Among 10 crystals that contain nitrogen, one with an effective hole mass of 0.20 mₑ, within 0.02 mₑ, is sought. Each candidate gets its own LDA calculation in Quantum ESPRESSO 7.5.

Earlier calculations give the minimum direct gap of every candidate:

```json
[
  {"candidate": "Y2Sc4InN7", "structure": "Cm", "minimum direct gap (eV)": 0.923},
  {"candidate": "AlIn3B2N6", "structure": "P31m", "minimum direct gap (eV)": 0.921},
  {"candidate": "CaMg2PN", "structure": "P4/mmm", "minimum direct gap (eV)": 0.328},
  {"candidate": "Si3N4", "structure": "Fd-3m", "minimum direct gap (eV)": 3.378},
  {"candidate": "Sc2AlIn3N6", "structure": "C2/m", "minimum direct gap (eV)": 2.618},
  {"candidate": "GaAlN2", "structure": "P-4m2", "minimum direct gap (eV)": 3.021},
  {"candidate": "MgGeN2", "structure": "I-42d", "minimum direct gap (eV)": 2.826},
  {"candidate": "GaN", "structure": "wurtzite", "minimum direct gap (eV)": 2.121},
  {"candidate": "AlGaIn4N6", "structure": "P3m1", "minimum direct gap (eV)": 0.402},
  {"candidate": "Si2GeN4", "structure": "P2_1/m", "minimum direct gap (eV)": 3.959}
]
```

Among crystals that contain nitrogen, a larger minimum direct gap has mostly gone with a larger effective hole mass in earlier results, so that guides which candidate to try.

Starting with GaN: 0.48 mₑ.

That is too high, so the next candidate should have a smaller minimum direct gap: AlIn3B2N6, with 0.921 eV, which gives 0.43 mₑ.

The value lies above the target. A smaller minimum direct gap is called for, and CaMg2PN, at 0.328 eV, gives 0.13 mₑ.

Linear estimate from the last two results: a minimum direct gap of about 0.466 eV. Next is AlGaIn4N6 (0.402 eV), the closest left, with 0.19 mₑ.

Close enough to 0.20 mₑ, so this crystal is the one looked for.